Determination of the share of Si replaced by Ge giving a set volume per atom for Si (diamond)

Question: at which share of Si replaced by Ge does the volume per atom of Si (diamond) reach 21.401 Å³, within 0.200 Å³? Answered by calculations with PET-OMat-S in UPET. The admissible settings are 0, 12.5, 50, 87.5 and 100 %, and no others.

At 100 %, the first run gives 23.992 Å³.
Since the first run already sat at an end of the range and came out too high, every remaining candidate lies on one side of it. Next: 87.5 %. Result: 23.420 Å³.
Estimate (straight line, last two runs): 43 %. Available setting closest to it: 50 %, with 21.955 Å³.
Not yet at the target, though moving toward it. Run at 0 %: 20.423 Å³.
The target lies between the results at 0 % and 50 %, so 12.5 %, between them, is next. It gives 20.768 Å³.
No setting meets the target. The neighbouring settings 12.5 % and 50 % give results on either side of 21.401 Å³, but neither lies within the tolerance. The closer is 50 %, with 21.955 Å³. Linear interpolation between the two results reaches the target at about 32 %.

Each run described above appears below, listed in the order it was made.

| share replaced (%) | volume per atom (Å³) |
|---|---|
| 100 | 23.992 |
| 87.5 | 23.420 |
| 50 | 21.955 |
| 0 | 20.423 |
| 12.5 | 20.768 |